Formation energy across crystals that contain titanium: looking for a match to the target

Using r2SCAN in VASP, the formation energy was calculated for one candidate at a time, to find which of 13 crystals that contain titanium reaches -1.62 eV/atom, within 0.10 eV/atom.

For reference, here is the volume per atom of every candidate, taken from previous calculations.

```
candidate           volume per atom (Å³)
TiSb2 (I4/mcm)                     21.70
Ti8N5 (P-4m2)                      11.59
ZrTi2TaSi8 (C222)                  14.77
Ti3VO8 (Cm)                        11.85
TiTaSi2Ge2 (C2)                    15.08
TiAlNi4 (F-43m)                    11.94
KTi2BiO6 (Fm-3m)                   11.83
TiNb2Al9 (C2/m)                    15.69
HfTiC (R3m)                        14.73
Ti5Al10Rh (P4mm)                   15.47
Ti2VMoSi8 (C222)                   13.43
CaZrTiPbO6 (F-43m)                 12.96
Ti3Ag (Pm-3n)                      16.79
```

Earlier results for crystals that contain titanium show that those with a larger volume per atom mostly have a higher formation energy. This guides the choice of the next candidate.

1. First in line is Ti2VMoSi8. Its formation energy is -0.47 eV/atom.
2. The result lies above the target. We therefore moved to a smaller volume per atom and tried Ti8N5 (11.59 Å³), which gives -1.61 eV/atom.

So this is the crystal we were after, and no further candidates need checking.